For Ba3In2O6 (I4/mmm), the band gap depends on the strain along [001] under uniaxial stress. Runs with HSE06 in VASP are used to find where it equals 2.303 eV, within 0.004 eV. The calculations start from structures relaxed with another method, PBEsol. The available runs are limited to -2.4, -1.2, 0, +1.2 and +2.4 %.

A first calculation at 0 % gives 2.285 eV. With the value below the target, a probe at +2.4 % follows. It returns 2.317 eV. By a linear estimate, the target lies at about +1.3 %. The closest setting we can use is +1.2 %, which gives 2.305 eV. This meets the target of 2.303 eV within the tolerance. The search stops after three runs.